Search over the thickness of a film with (010) faces for a specified electron affinity in SrN6 (Fddd)

At what thickness of a film with (010) faces does the electron affinity of SrN6 (Fddd) reach 2.51 eV, to within 0.02 eV? This is answered with a series of LDA calculations in SIESTA 5.4.2. The crystal structures were relaxed beforehand with HSE06. No intermediate settings are available, as runs are limited to 5.7, 8.6, 11.5 and 14.4 Å.

A first calculation at 14.4 Å returns 2.55 eV. The first run used a setting at the end of the available range, and its result was too high. Only settings on one side therefore remain, and the next to try is 8.6 Å, which gives 2.41 eV. With the target bracketed by 8.6 Å and 14.4 Å, the search continues at 11.5 Å. The result is 2.50 eV. The run at 11.5 Å gives 2.50 eV, which is close enough to 2.51 eV. In total, three runs were needed.